One candidate at a time, GLLB-SC calculations in GPAW give the band gap of 9 crystals of three elements, until one reaches 1.13 eV within 0.20 eV. The crystal structures were relaxed beforehand with PBEsol. The table lists the known mean atomic mass of every candidate.

```
candidate  structure  mean atomic mass (u)
PbSb2O6        P-31m                 60.75
RbAu3Se2       P-3m1                139.05
Ga3NO3        P6_3/m                 38.74
Si3GeO8         C2/m                 23.74
RuOsP4        P2_1/c                 69.20
CaZn3S4         P3m1                 45.56
CaMg2N2        P-3m1                 23.34
ScBO3           R-3c                 20.75
SrGa2As2      P2_1/c                 75.38
```

The choice is guided by earlier results for crystals of three elements: where the mean atomic mass is higher, the band gap is mostly smaller.

We start with PbSb2O6, which gives 3.41 eV. To lower the result, RuOsP4 is chosen for its higher mean atomic mass of 69.20 u. It gives 1.04 eV. This crystal satisfies the target within tolerance and is the one sought.